Using VASP with r2SCAN, we calculate the density of 8 crystals that contain niobium, one at a time, looking for a value of 10.6 g/cm³ within 0.2 g/cm³. The following table gives the known mean atomic mass for each candidate.

| candidate | structure | mean atomic mass (u) |
|---|---|---|
| NbSi | Amm2 | 60 |
| ZrNbO4 | Pmmm | 41 |
| TaNbC | P31m | 95 |
| NbVC2 | Imma | 42 |
| Ti2Nb2CN3 | P4mm | 42 |
| TiNb4N5 | I4/mmm | 49 |
| Hf2TiNbN4 | P2/m | 69 |
| NbSi3C4 | Cmmm | 28 |

Previous work on crystals that contain niobium shows that a higher mean atomic mass mostly comes with a higher density, which gives us a sensible order in which to try the candidates. The search begins with TiNb4N5, for which the result is 7.7 g/cm³. To bring the value up, we pick a crystal with a higher mean atomic mass: Hf2TiNbN4, at 69 u. This gives 10.6 g/cm³. This crystal meets the requirement, so no further candidates need to be checked.